Among 12 crystals of two elements, which reaches an effective electron mass of 0.86 mₑ to within 0.03 mₑ? Calculations with GPAW at the TASK level, one crystal at a time, decide it. Structures were relaxed beforehand with HSE06.

Below are the band gaps of the candidates, as found in earlier calculations.

```
candidate    structure  band gap (eV)
GeTe               R3m          0.793
InP        zinc blende          1.767
BaO          NiAs type          3.849
ZrO2          P4_2/nmc          5.218
BaO2            I4/mmm          3.747
HfS2          P4_2/nmc          1.787
HfO2          P4_2/nmc          5.975
Cu3P         ReO3 type          0.918
ZnTe          wurtzite          2.580
HfSe2         P4_2/nmc          1.240
SnS2             I-42d          3.244
ZnS           wurtzite          3.832
```

Earlier results show that, for crystals of two elements, the effective electron mass is mostly larger when the band gap is larger. This guides which candidate comes next. For HfSe2, the first candidate, the result is 0.49 mₑ. Since the value is too low, we pick BaO2 with its larger band gap (3.747 eV) and obtain 0.55 mₑ. Too low. Next is HfO2, with the larger band gap of 5.975 eV, giving 0.86 mₑ. The target, 0.86 mₑ, is met within tolerance, so the search ends with this crystal after three runs.